Target: a mean nearest-neighbour distance of 1.9031 Å for InN (wurtzite), within 0.0070 Å. Variable: share of In replaced by Al. Method: PBE in Quantum ESPRESSO 7.5. The available settings are limited to 0, 33.3, 50, 83.3 and 100 %.

Run 1 at 0 % yields 2.1795 Å. Run one sat at the edge of the available settings and came out too high. With one side left to search, 50 % is next. Result: 1.9699 Å. Right direction, too short a step. The next run, at 83.3 %, gives 1.9213 Å. By a linear estimate the target lies at about 96 %. The next run is at the nearest available setting, 100 %: 1.9038 Å. The target is 1.9031 Å, and this result is within tolerance. The search ends after four runs.